Which of 11 crystals that contain lanthanum has a density of states near the Fermi level of 0.64 states/eV per atom, within 0.02 states/eV per atom? We compute the density of states near the Fermi level one candidate at a time with WC in Quantum ESPRESSO 7.5. Structures were relaxed beforehand with PBEsol. Each candidate with its known mean atomic mass:

| candidate | structure | mean atomic mass (u) |
|---|---|---|
| La2ScTiO6 | P4/mmm | 46.66 |
| LaTi2BiO6 | R32 | 53.96 |
| La2TiGaO6 | P4/mmm | 49.14 |
| LaNiO3 | cubic perovskite | 49.12 |
| La2AlRuO6 | I4/m | 50.19 |
| LaTi2SbO6 | Cm | 45.24 |
| LaAl2Ge2 | P-3m1 | 67.63 |
| La2AuPdSi4 | Amm2 | 86.69 |
| La2GaNi2As | Imm2 | 89.98 |
| NaLaTa2O6 | Fm-3m | 61.98 |
| LaHg2 | P6/mmm | 180.03 |

Earlier results show that, for crystals that contain lanthanum, the density of states near the Fermi level is mostly higher when the mean atomic mass is higher. This guides which candidate comes next.

We start with LaTi2SbO6, which gives 0.13 states/eV per atom. Below the target, hence LaHg2 next, whose mean atomic mass of 180.03 u is higher. Result: 0.68 states/eV per atom. Since the value is too high, we pick La2AuPdSi4 with its lower mean atomic mass (86.69 u) and obtain 0.47 states/eV per atom. Too low. Next is La2GaNi2As, with the higher mean atomic mass of 89.98 u, giving 0.63 states/eV per atom. The target, 0.64 states/eV per atom, is met within tolerance, so the search ends with this crystal after four runs.